The aim is to find, among 11 crystals of space group P-3m1, one whose bulk modulus is 68.07 GPa to within 9.00 GPa. Each candidate is calculated in turn with MACE-MPA-0, using MACE.

The table below lists the mean nearest-neighbour distance for each candidate, taken from earlier calculations.

```
candidate    mean nearest-neighbour distance (Å)
LiNiSn2                                    2.648
PtSn3Te8                                   2.863
NbMoN2                                     2.201
Mg3Te2S                                    2.841
Zn2PbS3                                    2.631
Fe3Co2Ni                                   2.472
YInCu2O4                                   1.953
SrCaO2                                     2.509
Cu3AuSn4                                   2.652
Ti3Ta3Al2C4                                2.258
ZrHfTiN3                                   2.212
```

Earlier results for crystals of space group P-3m1 show that those with a larger mean nearest-neighbour distance mostly have a lower bulk modulus, which helps choose where to look next.

1. To start, we calculate ZrHfTiN3 and get 261.90 GPa.
2. The result is too high, so the next mean nearest-neighbour distance should be larger. Cu3AuSn4 has 2.652 Å. It gives 71.27 GPa.

This crystal meets the requirement, which finishes the search after two runs.